Among 10 crystals that contain hafnium, we look for a maximum zone-centre phonon frequency without LO shift of 204.2 cm⁻¹, within 20.0 cm⁻¹. Calculations with PET-OMat-S in UPET 0.3.1 handle one candidate at a time. The volume per atom of every candidate is known from previous calculations. Here they are.

```
candidate   structure  volume per atom (Å³)
HfCr2N3        I4/mmm                 10.04
ZrHfAl2Ni2       Amm2                 15.81
Hf2CrN3        I4/mmm                 10.96
Mg2ZrHfS6          R3                 21.19
HfTi2N3         P-3m1                 10.36
Hf2Sn2PI         P4mm                 22.62
CaHfAg2Sn4     P4/mmm                 23.20
ZrHfCN           P3m1                 12.39
HfW3Si3Ge          Pm                 15.34
ZrHf2NbO8        Pmm2                 11.22
```

For crystals that contain hafnium, the volume per atom and the maximum zone-centre phonon frequency without LO shift tend to move in opposite directions. Earlier results show that a larger volume per atom mostly means a lower maximum zone-centre phonon frequency without LO shift. The search follows that hint.

1. The first calculation is for HfCr2N3. It yields 624.5 cm⁻¹.
2. That is too high, so the next candidate should have a larger volume per atom. The choice is Mg2ZrHfS6, whose volume per atom is 21.19 Å³. It gives 348.2 cm⁻¹.
3. The result is too high. The next pick is CaHfAg2Sn4, with a larger volume per atom of 23.20 Å³. It returns 193.3 cm⁻¹.

The result falls within the tolerance. This is the crystal the search set out to find.